# Picking a candidate from crystals that contain thallium with a given volume per atom

To find which of 9 crystals that contain thallium has a volume per atom of 19.1 Å³ within 0.4 Å³, I calculated the volume per atom for one candidate at a time with r2SCAN+rVV10 in the unnamed plane-wave code.

Here are the candidates with their mean atomic mass, which is known beforehand.

| candidate | structure | mean atomic mass (u) |
|---|---|---|
| TlSbO2 | I4_1/amd | 89.53 |
| LaTlO2 | P4/nmm | 93.82 |
| Al2TlAs3 | Cmmm | 80.52 |
| Li2TlH3 | R-3m | 36.88 |
| Cs2TlF3 | P-6m2 | 87.87 |
| Al2TlAs3 | P-3m1 | 80.52 |
| LaTlS2 | P4/mmm | 101.85 |
| ScTlH6 | Pm-3 | 31.92 |
| Tl2PbCl4 | P4/mmm | 108.25 |

Among crystals that contain thallium, a higher mean atomic mass has mostly gone together with a larger volume per atom in earlier results, and we can use that to pick candidates.

1. I started with Al2TlAs3 (P-3m1), which gives 20.7 Å³.
2. To bring the value down, the next candidate needs a lower mean atomic mass. That is Li2TlH3, with 36.88 u, which gives 18.9 Å³.

So this crystal is the one, found after two runs.